Which of the 10 crystals that contain selenium has a minimum direct gap of 0.9 eV, give or take 0.1 eV? I checked one candidate at a time with PBE calculations in GPAW 26.7.0. Earlier calculations already give the formation energy of every candidate, listed below.

| candidate | formation energy (eV/atom) |
|---|---|
| BaPt2Se3 (P4_12_12) | −0.888 |
| Cd3SeS2 (P3m1) | −0.643 |
| K8SeS3 (Pm-3m) | −1.085 |
| MgSe (rock salt) | −1.242 |
| Zn2Cd2TeSe3 (Fmm2) | −0.598 |
| Zn2Hg2SeS3 (P3m1) | −0.454 |
| Ge8Te3Se2S3 (C2/m) | −0.143 |
| Cd4Se3S (Cm) | −0.632 |
| GaTlTeSe (Fmmm) | −0.458 |
| Rb3TaSe4 (I-42m) | −1.073 |

To choose, I relied on what earlier results show for crystals that contain selenium: where the formation energy is higher, the minimum direct gap is mostly smaller.

First up was Zn2Cd2TeSe3, with a result of 0.6 eV. That is too low, so the next candidate needed a lower formation energy: Cd3SeS2, with −0.643 eV/atom. It gave 0.6 eV. Since the result was too low, I moved to a crystal with a lower formation energy, BaPt2Se3 (−0.888 eV/atom), and got 0.9 eV. This one fits, and the search ended after three runs.